## Target longitudinal speed of sound among crystals of space group Pm

Which of 11 crystals of space group Pm has a longitudinal speed of sound of 6.98 km/s, within 0.20 km/s? Candidates were calculated one at a time with PET-MAD-S 1.6 in UPET 0.3.1.

The mean atomic mass of each candidate was already known and is listed below.

| candidate | mean atomic mass (u) |
|---|---|
| Si4GeSnC2 | 41.0 |
| Zr2SbAs3S12 | 50.8 |
| Ba7CaPb16 | 179.9 |
| AlIn5As5P | 83.9 |
| Pt2Te2SeS | 126.1 |
| Al7GaP8 | 31.6 |
| Zr3TiN2 | 58.3 |
| Y2ScAl2In3N8 | 45.8 |
| AlIn5As4P2 | 80.2 |
| Ti2PtIrSi4 | 74.4 |
| HfTiSiGe | 81.8 |

For crystals of space group Pm, a higher mean atomic mass had mostly gone with a lower longitudinal speed of sound in earlier results, and this was used to decide which candidate to try.

The search began with HfTiSiGe, which gave 5.36 km/s. Being too low, the result pointed to a lower mean atomic mass. Y2ScAl2In3N8 (45.8 u) was calculated next and gave 7.09 km/s. Its result matched 6.98 km/s within the tolerance, which made it the crystal looked for.